The question was which biaxial strain in the (0001) plane brings the strain normal to the plane of ScGe2SbTe5 (P3m1) to 0.42 %, give or take 0.08 %. I answered it with rev-vdW-DF2 runs in Quantum ESPRESSO 7.5. Keep in mind that the settings are limited to -1, -0.5, +0.5 and +1 %.

At -1 %, the result was 0.78 %. The value so far is too high. We know that a crystal that is stretched in a plane usually gets thinner across it. So I tried +0.5 % next. It gives -0.43 %. A straight line through the two latest results hits the target near -0.55 %. The nearest setting is -0.5 %, and there the result was 0.37 %. This lies within the tolerance of the target. The search took three runs.